# Adjusting the biaxial strain in the (100) plane to obtain a chosen density for Sr2TiSnO6 (I4/m)

This part of the report searches for the biaxial strain in the (100) plane that gives Sr2TiSnO6 (I4/m) a density of 5.819 g/cm³, within 0.007 g/cm³, based on calculations with PBEsol in VASP. Only the settings -1.5, -1, -0.5 and 0 % were available for the runs.

The first run, at -1.5 %, gives 5.916 g/cm³. Physics gives a clear hint here: stretching a crystal usually lowers its density. With the value too high, the next setting to try was -1 %, and it produced 5.879 g/cm³.

According to a straight line through the last two points, the target lies at about -0.19 %. The nearest setting that can be used is 0 %, which gives 5.806 g/cm³. The target lies between the results at -1 % and 0 %, so the next run was made at -0.5 %, between the two, and it gives 5.842 g/cm³. Neither -0.5 % nor 0 % meets the tolerance, although the target of 5.819 g/cm³ lies between their results and the two settings are neighbours. The closest result is 5.806 g/cm³, from 0 %. Drawing a straight line between both results gives about -0.18 % for the target.

The following table brings together each of these runs, listed in the order they were done.

| strain (%) | density (g/cm³) |
|---|---|
| -1.5 | 5.916 |
| -1 | 5.879 |
| 0 | 5.806 |
| -0.5 | 5.842 |